Finding the biaxial strain in the (100) plane that gives B3P2N (Imm2) a chosen minimum direct gap

For B3P2N (Imm2), a minimum direct gap of 1.75 eV is targeted, with a tolerance of 0.02 eV. The biaxial strain in the (100) plane is varied, and each setting is calculated with HSE06@PBE in GPAW 26.7.0. Before these calculations, all structures were relaxed with PBEsol. Runs could be carried out at 0, +1, +2 and +3 % and at no other setting.

At +1 %, the result is 1.81 eV.

Since the value is too high and one run gives no direction, the next run is at 0 %. It yields 1.88 eV.

A linear estimate puts the target at roughly +1.9 %. The nearest setting, +2 %, gives 1.71 eV.

The target of 1.75 eV is not reached within the tolerance by any available setting. It lies between the results for +1 % and +2 %, which are neighbours in the range. The result for +2 % is nearer, at 1.71 eV. A linear estimate puts the target at about +1.6 %.